For AlInP2 (P-4m2), I'm looking for the strain along [100] under uniaxial stress that gives a mean nearest-neighbour distance of 2.4360 Å ± 0.0010 Å, using PBE in Quantum ESPRESSO. The runs are limited to the following settings: -3.6, -2.4, -1.2 and 0 %.

Starting at 0 % gives 2.4432 Å.

Stretching a crystal usually moves its atoms apart. Given that the value is too high, −1.2 % is the sensible next setting, and it gives 2.4366 Å. That meets the target of 2.4360 Å within the tolerance. The search is finished.